The share of S replaced by Te at which SiS2 (Ibam) reaches a given formation energy

To find the share of S replaced by Te at which SiS2 (Ibam) has a formation energy of -0.24 eV/atom (within 0.04 eV/atom), calculations were run with r2SCAN+D4 using VASP 6.6.1. The data set contains runs for 0, 25, 50, 75 and 100 %, and for no other settings.

The search starts at 0 %, where the result is -0.81 eV/atom. The first run used a setting at one end of the available range, and its value came out too low. Only settings on one side of it remain, so the next run uses 50 %. It gives -0.40 eV/atom.

The last two runs define a straight line that meets the target at about 70 %. The nearest setting available is 75 %, where the calculation gives -0.22 eV/atom. That lies close enough to the target of -0.24 eV/atom, so no further runs are needed.